Which of 10 crystals of two elements has a Debye temperature of 464 K, to within 10 K? We calculate the Debye temperature for one candidate at a time, using PBEsol in CP2K 2026.2.

The table below lists the mean nearest-neighbour distance of each candidate, taken from earlier calculations.

| candidate | mean nearest-neighbour distance (Å) |
|---|---|
| LiSc (CsCl type) | 2.9987 |
| VB2 (P6/mmm) | 1.9100 |
| Ga2Au (antifluorite) | 2.6354 |
| ZnTe (wurtzite) | 2.6451 |
| SiGe2 (P3m1) | 2.4322 |
| Y2O3 (P-3m1) | 2.2616 |
| NbAl (Cmmm) | 2.7981 |
| RuGe (CsCl type) | 2.6171 |
| InAs (wurtzite) | 2.6524 |
| SnC (zinc blende) | 2.2105 |

We can use earlier results for crystals of two elements here: those with a larger mean nearest-neighbour distance mostly have a lower Debye temperature, so this guides the choice.

We begin with InAs, which gives a Debye temperature of 230 K. The result is below the target, so the next candidate should have a smaller mean nearest-neighbour distance. We choose SiGe2, with 2.4322 Å, and get 407 K. A straight line through the last two results puts the target at a mean nearest-neighbour distance of about 2.3613 Å. Of the crystals left, Y2O3 comes nearest, with 2.2616 Å, and it gives 431 K. If we draw a straight line through the last two results, the target falls at a mean nearest-neighbour distance of roughly 2.0270 Å. The closest remaining candidate is VB2 (1.9100 Å), which gives 1157 K. A linear estimate from the last two results suggests a mean nearest-neighbour distance of about 2.2456 Å. Among those left, SnC is nearest at 2.2105 Å. Its result is 470 K. This lies within the tolerance, so we have found our crystal after five runs.